Choice of the pressure for a wanted band gap in ZnSiN2 (Pna2_1)

For ZnSiN2 (Pna2_1), a band gap of 4.26 eV is wanted, within 0.03 eV. The pressure that gives it is found from r2SCAN calculations in GPAW 26.7.0. No settings other than 0, 5, 10, 15 and 20 GPa can be used for the runs.

The search is started at 0 GPa. The result is 3.92 eV. Too low a value was returned by the first run. That run had been made at an extreme setting. For this reason the remaining candidates all lie on one side, and 10 GPa is taken next. The result is 4.28 eV. The tolerance is met, so no further runs are needed. An interpolation between the runs places exactly 4.26 eV at about 9.44 GPa.